# Which strain along [001] under uniaxial stress gives MnCo4Ni3 (P-4m2) the wanted density

Finding the strain along [001] under uniaxial stress at which the density of MnCo4Ni3 (P-4m2) is 8.722 g/cm³, within 0.004 g/cm³, took several PBE calculations in Quantum ESPRESSO, which I describe below. Runs are possible only at -2, -1, 0, +1 and +2 %, so that is the set of settings to choose from.

To begin with I tried 0 %, which gave 8.705 g/cm³. Since the value was too low and stretching a crystal usually lowers its density, the sensible next step was −1 %. It gave 8.721 g/cm³. Since this lies within the tolerance, the search was complete after two runs.